The target is a band gap of 1.086 eV with a tolerance of 0.100 eV, among 10 films that contain bismuth. Calculations use r2SCAN in VASP, one candidate at a time.

The mean nearest-neighbour distance of every candidate is known from earlier calculations and listed below.

| candidate | crystal structure | film | mean nearest-neighbour distance (Å) |
|---|---|---|---|
| Al3BiSbAs(11-20) | P3m1 | 8.6 Å | 2.5666 |
| SrBi2O6(11-20) | P-31m | 11.2 Å | 2.1194 |
| BiPO4(001) | Cmcm | 10.8 Å | 1.6656 |
| TiCoBi(110) | half-Heusler | 4.2 Å | 2.2920 |
| Ba2TaBiO6(010) | C2/m | 12.2 Å | 2.1284 |
| Ca2AuBi(110) | Heusler | 7.9 Å | 3.1674 |
| Ge2BiSbTe5(010) | Cm | 12.1 Å | 2.7925 |
| Bi2TeO2(101) | I4/mmm | 3.8 Å | 2.3088 |
| YPtBi(110) | half-Heusler | 9.5 Å | 2.8028 |
| BiSI(010) | Pnma | 4.2 Å | 2.7303 |

In earlier results on films that contain bismuth, the band gap was mostly smaller for those with a larger mean nearest-neighbour distance. This trend guides the choice.

We begin with Ca2AuBi(110). Its band gap comes out as 0.000 eV. Since the value falls short of the target, we pick YPtBi(110), with a smaller mean nearest-neighbour distance of 2.8028 Å. Its result is 0.000 eV. The result lies below the target. A crystal with a smaller mean nearest-neighbour distance comes next, Al3BiSbAs(11-20) (2.5666 Å), and gives 0.996 eV. That matches the target of 1.086 eV, and the search among the crystals stops here.